Objective: identify which of 11 crystals that contain gallium has a minimum direct gap of 3.3 eV, within 0.1 eV. The minimum direct gap is calculated with RPBE in PySCF, one candidate at a time. The crystal structures were relaxed beforehand with a different method, PBEsol.

Each candidate's mean atomic mass is available in advance, as listed:

```
candidate	mean atomic mass (u)
GaAlN2 (P3m1)	31.18
GaCuO2 (P6_3/mmc)	41.32
YGaIn2N4 (P3m1)	55.54
AlGaO3 (Cm)	28.94
AlGaSbAs (P3m1)	73.35
GaBAs2 (P-4m2)	57.59
AlGaIn2N4 (P3m1)	47.80
GaIn2BN4 (P3m1)	45.78
Ga2O3 (P-3m1)	37.49
GaN (wurtzite)	41.87
GaInN2 (P3m1)	53.14
```

For crystals that contain gallium, earlier results show that those with a higher mean atomic mass mostly have a smaller minimum direct gap. The next candidate is chosen on this basis.

Candidate 1: Ga2O3. Result: 2.5 eV. Since the value falls short of the target, AlGaO3 is chosen next for its lower mean atomic mass of 28.94 u. Result: 3.3 eV. This crystal is the one sought. The search is complete.